Adjustment of strain along [1-100] under uniaxial stress to set the volume per atom of MgGeBiP (R3m)

The volume per atom of MgGeBiP (R3m) was to be brought to 26.66 Å³, within 0.03 Å³, by choice of the strain along [1-100] under uniaxial stress. The runs used PBE in Quantum ESPRESSO. Only the settings -1.6, -0.8, 0, +0.8 and +1.6 % were available for the runs.

The run at +0.8 % came first and gave 26.49 Å³.

With the value so far too low, the search moved to the side indicated by the physics, because stretching a crystal usually gives it more volume. The run at +1.6 % gave 26.65 Å³.

This was within the tolerance, and the search ended after two runs.